Looking among 9 sheets that contain selenium for an energy above the bulk of 0.378 J/m² within 0.007 J/m². Energy above the bulk is calculated for one candidate at a time, with PBE+D3 in SIESTA 5.4.2.

The mean nearest-neighbour distance of each candidate is known from earlier calculations.

| candidate | form | mean nearest-neighbour distance (Å) |
|---|---|---|
| Sb4SeS5 | single layer | 2.743 |
| Bi2Sb2Te3Se3 | 2 layers | 2.942 |
| BiSbTe2Se | single layer | 3.015 |
| BiSb3Te3Se3 | single layer | 2.910 |
| Sb2TeSeS | 2 layers | 2.900 |
| LiSbSe2 | single layer | 2.718 |
| Sn4Se3S5 | 2 layers | 2.656 |
| Ga2In2Se3S | single layer | 2.558 |
| GaSe | 2 layers | 2.481 |

In earlier results for sheets that contain selenium, the energy above the bulk is mostly higher when the mean nearest-neighbour distance is larger. This is used to pick candidates. The first candidate, BiSbTe2Se, gives 0.474 J/m². To bring the result down, Sb2TeSeS was tried, having a smaller mean nearest-neighbour distance of 2.900 Å. It gives 0.518 J/m². With Sb2TeSeS the result moved away from the target. So mean nearest-neighbour distance is not all that counts, and the search continues. To bring the result down, Ga2In2Se3S was tried, having a smaller mean nearest-neighbour distance of 2.558 Å. It gives 0.302 J/m². The last two results, joined by a straight line, reach the target at a mean nearest-neighbour distance of approximately 2.678 Å. The next candidate is therefore Sn4Se3S5 (2.656 Å), giving 0.385 J/m². This is the crystal sought, found after four runs.